The question here is at which pressure the maximum zone-centre phonon frequency without LO shift of SbI3 (R-3) reaches 194.13 cm⁻¹, within 1.00 cm⁻¹. We answer it with PBE+D3(BJ) calculations in VASP. The available settings are limited to 0, 2, 4 and 8 GPa.

Our first try is at 0 GPa, which gives 165.12 cm⁻¹. The value from the first run, made at one end of the range of settings, is too low. The remaining candidates all lie on one side of it. Taking 2 GPa next, we get 172.83 cm⁻¹. A linear estimate from the last two runs points to about 7.5 GPa. The nearest setting we can use is 8 GPa, and it gives 193.51 cm⁻¹. This is close enough to the target, and no further runs are needed.